Target effective hole mass for CdPbSeS (R3m): search over biaxial strain in the (0001) plane

At which biaxial strain in the (0001) plane does the effective hole mass of CdPbSeS (R3m) come to 0.61 mₑ, within 0.01 mₑ? Calculations with LAK in VASP 6.6.1 are used to answer this. The geometries used here had been relaxed with r2SCAN+rVV10. Runs can be performed at -1.5, 0, +1.5 and +3 %, and at no other setting.

The first run, at +3 %, gives 0.63 mₑ. The first run used the extreme setting at one end of the available range, and its value was already too high. Only settings on one side of it could therefore bring the value down, and the next run used 0 %, which gave 0.59 mₑ. A straight line through the last two runs reaches the target at about +1.5 %. The nearest available setting is +1.5 %, which gives 0.61 mₑ. The result agrees with the target of 0.61 mₑ within the tolerance, so no further runs were made.